This search finds the biaxial strain in its plane that brings the density of states near the Fermi level of HfNbS4 (single layer) to 0.334 states/eV per atom, with a tolerance of 0.007 states/eV per atom. All runs were done with PBEsol in PySCF. Before these calculations, all structures had been relaxed with PBE. Only the settings -2, -1, 0, +1 and +2 % can be used here, so any value in between has to be judged from these runs.

At 0 %, the result is 0.396 states/eV per atom. The value is above the target. With only one point we cannot tell the direction, so we try +2 %, which gives 0.484 states/eV per atom. The last two runs suggest, by a straight line, a setting of about -1.4 %. At -1 %, the closest available, the result is 0.364 states/eV per atom. A straight line through the last two runs reaches the target at about -1.7 %. The nearest available setting is -2 %, which gives 0.338 states/eV per atom. That meets the target within the tolerance, which ends the search after four runs.